Tuning the lattice parameter a of Al2CuIr (P4/mmm) through the pressure

The lattice parameter a of Al2CuIr (P4/mmm) should come to 2.971 Å, within 0.002 Å. The question is which pressure achieves this, and PBE calculations in CP2K settle it. The calculations could be run only at 0, 2, 4 and 8 GPa.

A first run at 0 GPa returns 2.993 Å. A known effect guides the next step: pressure usually shortens the lattice parameters. The value so far is too high. So the search moves to 2 GPa. That run gives 2.983 Å. By a linear estimate, the target lies near 4.4 GPa. The next run uses the closest setting, 4 GPa. It returns 2.972 Å. That counts as a match for 2.971 Å. The search stops after three runs.

All of the calculations described so far appear below. They are listed in the order they were run.

```
pressure (GPa)	a (Å)
0	2.993
2	2.983
4	2.972
```